Search over pressure for a chosen lattice parameter b of Al5CoNi2Ru (Pmm2)

The lattice parameter b of Al5CoNi2Ru (Pmm2) was to be brought to 3.998 Å, within 0.007 Å, by choosing the pressure. Each run used SevenNet-0 in SevenNet 0.13.0. Runs were possible only at 0, 4, 8 and 16 GPa.

A first calculation at 0 GPa returned 4.085 Å. The value so far was too high. Since pressure usually shortens the lattice parameters, the next run used 8 GPa, which gave 4.000 Å. The result fell inside the tolerance, so no further runs were made. The search took two runs.